## Value of pressure giving a required band gap for SrMgHfTiO6 (F-43m)

At which pressure does the band gap of SrMgHfTiO6 (F-43m) reach 1.529 eV, within 0.007 eV? Calculations with PBE in CP2K answer this. Calculations can be run at 0, 2, 4 and 8 GPa only.

Starting at 0 GPa gives 1.467 eV. Because the first run, at the end of the range, already came out too low, the search moves to the remaining side and continues with 4 GPa: 1.542 eV. Since the target falls between the results at 0 GPa and 4 GPa, the next run is at 2 GPa: 1.505 eV. No setting meets the tolerance. The target of 1.529 eV lies between the results for the neighbouring settings 2 GPa and 4 GPa, but neither is close enough. The closer is 4 GPa, with 1.542 eV. A straight line between the two reaches the target at about 3.3 GPa.

All runs described above are listed below in the order in which they were made.

```
pressure (GPa)  band gap (eV)
0                       1.467
4                       1.542
2                       1.505
```